Target: a lattice parameter c of 10.77 Å for CdCu2SnTe4 (I-42m), within 0.07 Å. Setting varied: share of Te replaced by S. Each run is calculated with PBEsol in VASP 6.6.1. The workflow accepts 0, 12.5, 50, 75 and 100 % as settings and no others.

The search starts at 0 %, where the result is 12.27 Å. With the first run at an end of the range and its value too high, only one direction is left to explore. The workflow continues with 12.5 %: 12.07 Å. The last two runs define a straight line that meets the target at about 94 %. The nearest possible setting, 100 %, yields 10.82 Å. This value is close enough to the target, and the search stops here.